## Change in volume per atom among zinc-doped crystals that contain oxygen

The aim is to identify, among 10 zinc-doped crystals that contain oxygen, a crystal whose change in volume per atom is 2.41 % within 0.08 %. Calculations with SevenNet-0+D3(BJ) in SevenNet 0.13.0 are performed on one candidate at a time. Previous calculations have established the distance to the site's neighbours of each candidate, and these values are summarized in the table.

| candidate | crystal structure | defect | mean distance to neighbours (Å) |
|---|---|---|---|
| Al2SiO5 | Pnnm | Zn-doped, cell of 32 atoms | 1.9752 |
| CaMgSi2O6 | C2/c | Zn-doped, cell of 40 atoms | 2.1107 |
| ScInCu2O4 | P-3m1 | Zn-doped, −1% biaxial strain in the (0001) plane, cell of 32 atoms | 2.1239 |
| Al5HO8 | P6_3mc | Zn-doped, cell of 28 atoms | 2.0314 |
| ScAl2InO6 | P-3m1 | Zn-doped, cell of 30 atoms | 2.0558 |
| Cs2CuAuO2 | C2/m | Zn-doped, cell of 36 atoms | 1.8212 |
| AlGaIn2O6 | P-6m2 | Zn-doped, cell of 40 atoms | 2.0491 |
| CsAlO2 | Fd-3m | Zn-doped, cell of 32 atoms | 1.9513 |
| Al3GaO6 | R3 | Zn-doped, cell of 40 atoms | 2.0927 |
| LiTaO3 | R3c | Zn-doped, cell of 70 atoms | 2.1670 |

Among zinc-doped crystals that contain oxygen, previous calculations indicate that a larger distance to the site's neighbours generally accompanies a smaller change in volume per atom. The search is directed accordingly.

The initial candidate, Zn-doped AlGaIn2O6, gives a value of 1.32 %. Because this value is below the target, the next calculation concerns Zn-doped Al2SiO5, whose distance to the site's neighbours is smaller, at 1.9752 Å. It returns 2.40 %. The value lies within the tolerance of the target, and the crystal sought has been identified after two runs.